### On the choice of thickness of a film with (100) faces that gives Sr3SiO (Pnma) a desired electron affinity

This section follows a search for the thickness of a film with (100) faces that gives Sr3SiO (Pnma) an electron affinity of 2.24 eV, within 0.03 eV, the electron affinity being calculated with r2SCAN in the unnamed code. Runs are possible at no settings other than 3.5, 7.1, 10.6 and 14.1 Å, so the question can be answered only to within the spacing of this set.

We begin at 14.1 Å, where the calculation gives 1.57 eV.

Since the first run used a boundary setting and fell short of the target, there was no choice about the direction in which to proceed. The following run, with 10.6 Å, gave 1.61 eV.

The last step went the right way but not far enough, so the next run goes further, to 3.5 Å. It gives 2.24 eV.

The result falls within the tolerance of the target, and the search is complete after three runs.